Pressure as a means of setting the lattice parameter c of SiGe2 (Imm2)

At what pressure does the lattice parameter c of SiGe2 (Imm2) reach 5.461 Å, within 0.010 Å? We answer this with Tersoff calculations in LAMMPS. Runs are limited to 0, 2, 4 and 8 GPa, and no intermediate settings are available.

The first run, at 8 GPa, gives 5.428 Å. Physically, pressure usually shortens the lattice parameters. As the value so far is too low, the next run was made with 4 GPa, which yields 5.496 Å. Between the neighbouring settings 4 GPa and 8 GPa the result passes the target of 5.461 Å, but neither of them falls within the tolerance. Of the two, 8 GPa comes closest, with 5.428 Å. Interpolating linearly, the target would be reached at about 6.1 GPa.